Finding the share of In replaced by B that gives InAlN2 (Cm) a chosen volume per atom

This section looks for the share of In replaced by B that gives InAlN2 (Cm) a volume per atom of 8.85 Å³, allowing a tolerance of 0.30 Å³. The calculations were carried out with PBEsol in VASP. Because the available runs cover just 0, 33.3, 66.7 and 100 %, the question can only be answered to the resolution of these settings.

The first run, at 100 %, gives 7.98 Å³.

The first run used the setting at one end of the available range, and the value it gave was too low. This meant that only the settings on one side of it were left to try, so the next run used 66.7 %, which gave 9.34 Å³. Although 8.85 Å³ falls between the results for the adjacent settings 66.7 % and 100 %, neither result is within the tolerance, so no suitable setting was found. The best available is 66.7 %, which gives 9.34 Å³. A linear estimate between the two places the target at about 79 %.